A crystal with a Young's modulus of 139 GPa, within 7 GPa, was searched for among 11 crystals that contain aluminium. To this end, the Young's modulus was computed with MACE 0.3.16, using MACE-MPA-0, for one candidate at a time.

Earlier calculations provide the formation energy for every candidate. These values are given below.

| candidate | structure | formation energy (eV/atom) |
|---|---|---|
| TiAl2Ni2W | Imm2 | −0.3978 |
| AlGa4As4P | Imm2 | −0.4010 |
| Al2CoNi | Heusler | −0.6095 |
| AlIn4N5 | R3m | −0.1769 |
| Al2Ga2InSb5 | Imm2 | −0.1524 |
| AlGa3In4P8 | P3m1 | −0.3276 |
| AlNi2As | Pmc2_1 | −0.3873 |
| Sc4AlInN6 | Cm | −1.4136 |
| ScAl3Ga2N6 | Cm | −1.1725 |
| Ca2AlRuO6 | Fm-3m | −2.4192 |
| LaLu2AlO6 | Pmn2_1 | −3.4123 |

Candidates were selected with the help of earlier results for crystals that contain aluminium, which show that a higher formation energy mostly coincides with a lower Young's modulus. A value of 61 GPa was obtained for the first candidate, Al2Ga2InSb5. This result is too low, so a crystal with a lower formation energy was chosen next: ScAl3Ga2N6, whose formation energy is −1.1725 eV/atom. It gave 232 GPa. A straight line through the last two results put the target at a formation energy of about −0.6177 eV/atom. Of the candidates left, Al2CoNi came nearest, at −0.6095 eV/atom, and gave 215 GPa. The result lay above the target. Accordingly, a candidate with a higher formation energy was selected, namely AlIn4N5 (−0.1769 eV/atom), which gave 136 GPa. Agreement within the tolerance was thereby obtained, and the search among the crystals was ended after four runs.